Among 13 crystals that contain strontium, a crystal with a formation energy of -0.7287 eV/atom ± 0.1000 eV/atom is sought. Candidates are calculated one after another using VASP at the r2SCAN level.

For each candidate, the volume per atom has been obtained in earlier calculations. These values are listed here.

<table>
<tr><th>candidate</th><th>structure</th><th>volume per atom (Å³)</th></tr>
<tr><td>Sr2CdSi2O7</td><td>P-42_1m</td><td>14.89</td></tr>
<tr><td>SrZrVPbO6</td><td>F-43m</td><td>12.83</td></tr>
<tr><td>SrZr2PbO6</td><td>Cmmm</td><td>14.09</td></tr>
<tr><td>SrF2</td><td>fluorite</td><td>16.23</td></tr>
<tr><td>Sr2TaBiO6</td><td>R-3</td><td>14.88</td></tr>
<tr><td>SrW2O6</td><td>P-31m</td><td>14.32</td></tr>
<tr><td>Ba2SrV3O9</td><td>P-3m1</td><td>11.94</td></tr>
<tr><td>Sr3As4</td><td>Fdd2</td><td>28.82</td></tr>
<tr><td>SrSn3Te4</td><td>Pm-3m</td><td>33.77</td></tr>
<tr><td>SrHf2SnO6</td><td>Amm2</td><td>14.01</td></tr>
<tr><td>Sr6BiSbN2</td><td>Fm-3m</td><td>28.32</td></tr>
<tr><td>BaSrScNbO6</td><td>R3</td><td>13.63</td></tr>
<tr><td>SrZrO3</td><td>Cmcm</td><td>13.97</td></tr>
</table>

In earlier results for crystals that contain strontium, the volume per atom and the formation energy mostly rise together: a larger volume per atom goes with a higher formation energy. This trend is used in selecting the next candidate.

Sr2CdSi2O7 was calculated first and yielded -2.9518 eV/atom.

Being below the target, the result points to a larger volume per atom. For Sr3As4 (volume per atom 28.82 Å³), the calculation gave -1.1585 eV/atom.

Joining the last two results by a straight line, the target corresponds to a volume per atom of approximately 32.16 Å³. The calculation for SrSn3Te4, the nearest remaining candidate at 33.77 Å³, gave -0.6796 eV/atom.

The target of -0.7287 eV/atom is thereby met within the tolerance, and this crystal is identified as the one sought.